The mean nearest-neighbour distance of CoPtSi2 (Pmc2_1) as a function of biaxial strain in the (001) plane

For CoPtSi2 (Pmc2_1), which biaxial strain in the (001) plane brings the mean nearest-neighbour distance to 2.319 Å, give or take 0.001 Å? We find out by running MACE-MPA-0 in MACE. In this set of calculations, runs are possible at 0, +0.75, +1.5 and +2.25 % and nowhere in between.

Starting at 0 %, we obtain 2.302 Å. The current value is too low. From physics, stretching a crystal usually moves its atoms apart, so the search moves on to +1.5 %. The result is 2.313 Å. The last two runs, joined by a straight line, point to roughly +2.32 %. We take +2.25 %, the nearest option, which gives 2.319 Å. This is within the tolerance, and no further runs are needed.

The table below lists all the runs described above, in the order they were made.

| strain (%) | mean nearest-neighbour distance (Å) |
|---|---|
| 0 | 2.302 |
| 1.5 | 2.313 |
| 2.25 | 2.319 |